At which pressure does LuCrO3 (Pnma) have a lattice parameter b of 7.3843 Å, within 0.0050 Å? To be answered by PBEsol calculations in the unnamed code. Runs are available only at 0, 3, 6 and 9 GPa.

First run at 6 GPa gives 7.3505 Å.

Because pressure usually shortens the lattice parameters, a value that is too low calls for a step toward 3 GPa. Run at 3 GPa: 7.3864 Å.

That meets the tolerance. No further runs needed.